### GaN (wurtzite): energy above the undeformed crystal as controlled by uniaxial strain along x

Using PBE in the unnamed code, the uniaxial strain along x was adjusted from run to run to bring the energy above the undeformed crystal of GaN (wurtzite) to 1.5 meV/atom, within 0.5 meV/atom. The available settings are limited to -3, -2.4, -1.8, -1.2 and −0.6 %.

Starting at −1.8 %, the value obtained is 4.0 meV/atom.

The value so far is too high. Since the energy rises as the crystal is deformed further, the next run used −1.2 %, which gave 1.8 meV/atom. This is within the tolerance of the target, so the search ends here.